In this exercise, the biaxial strain in the (0001) plane is varied until the Fermi velocity of ZrTaCN (R3m) equals 7.245 ×10⁵ m/s within 0.020 ×10⁵ m/s. The values are calculated with PBE using VASP 6.6.1. Runs may be carried out at 0, +1.5, +3 and +4.5 %, and at no other settings.

A first calculation at 0 % gives a value of 7.377 ×10⁵ m/s. The first run was made at the extreme setting, and the value obtained is too high. Only settings on one side remain, so +3 % is taken next. It gives 7.116 ×10⁵ m/s.

A linear estimate from the last two results places the target near +1.5 %. We therefore run at +1.5 %, the nearest setting available, and obtain 7.250 ×10⁵ m/s. This lies within the tolerance of the target, and the search ends here after three runs.